The question: at which pressure does the mean nearest-neighbour distance of NaN3 (R-3m) reach 1.47 Å, within 0.01 Å? We answer it with PBEsol calculations in VASP 6.6.1. Only 0, 1.5, 3 and 6 GPa can be used as settings.

The first run is at 0 GPa. It gives 1.51 Å. We try 1.5 GPa next, because the value is too high and pressure usually brings the atoms closer together. The run gives 1.50 Å. The linear estimate from the last two runs is about 6.0 GPa. We take 6 GPa, the closest available setting. The result is 1.47 Å. The tolerance is met, and no further run is needed.